Question: which of the 11 crystals with the cubic perovskite structure has a minimum direct gap of 3.6 eV, within 0.1 eV? The minimum direct gap is calculated with LDA in VASP, one candidate at a time.

The formation energy of each candidate is known from earlier calculations:

| candidate | formation energy (eV/atom) |
|---|---|
| TiGeO3 | -2.36 |
| SrTiO3 | -3.59 |
| PbZrO3 | -2.78 |
| ZrSnO3 | -2.67 |
| SrHfO3 | -3.77 |
| HfPbO3 | -2.89 |
| YAlO3 | -3.68 |
| CaSnO3 | -2.47 |
| LaAlO3 | -3.78 |
| ScAlO3 | -3.31 |
| CsPbBr3 | -1.50 |

Earlier results for crystals with the cubic perovskite structure show that those with a higher formation energy mostly have a smaller minimum direct gap. This guides the choice among the candidates.

First candidate: PbZrO3, with a minimum direct gap of 2.3 eV. Too low. Next candidate, lower in formation energy: LaAlO3 (-3.78 eV/atom), with 3.5 eV. The result matches the target 3.6 eV, so this is the crystal looked for. The search stops after two runs.